The biaxial strain in the (010) plane at which the in-plane stress of LaYTa2O8 (P2) attains 6.0 GPa, to within 0.6 GPa, is to be determined. For this purpose, calculations are carried out with PBEsol using VASP. The settings open to calculation are restricted to -2, -1, +1 and +2 %.

The first run, at -1 %, gives -3.2 GPa. The value obtained so far is too low. Since more stretching needs more tensile stress, the next run is made at +1 %, which gives 3.0 GPa. If the last two runs are joined by a straight line, the target is reached at about +2.0 %. The nearest setting that can be used is +2 %, where the value is 5.9 GPa. This value lies within the tolerance of the target, so the search is concluded after three runs.